A search of crystals of space group P-1 for a chosen band gap

The question is which of 8 crystals of space group P-1 has a band gap of 1.7 eV, within 0.2 eV. The band gap is calculated with PBE+D3(BJ) in GPAW, one candidate at a time.

Earlier calculations give the mean nearest-neighbour distance of each candidate, as listed in the table below.

```
candidate  mean nearest-neighbour distance (Å)
Pt2Se3S                                 2.4639
AsPF10                                  1.6883
SbPF10                                  1.7449
MnReS4                                  2.2845
SbI3Cl2F6                               2.0983
Sb4Te5Se                                2.9953
BiPF10                                  1.7891
ZrHf3Se8                                2.6689
```

Within crystals of space group P-1, previous results suggest that a larger mean nearest-neighbour distance usually comes with a smaller band gap, so the mean nearest-neighbour distance serves as a guide. The first candidate is AsPF10, with a calculated band gap of 4.0 eV. Since the result lies above the target, the next candidate should have a larger mean nearest-neighbour distance. The crystal Pt2Se3S, with 2.4639 Å, gives 0.0 eV. A linear estimate through the previous two points places the target at a mean nearest-neighbour distance near 2.1343 Å. Of the untried candidates, SbI3Cl2F6 with 2.0983 Å lies closest and comes out at 1.6 eV. The result lies within the allowed deviation from the target, and this crystal ends the search.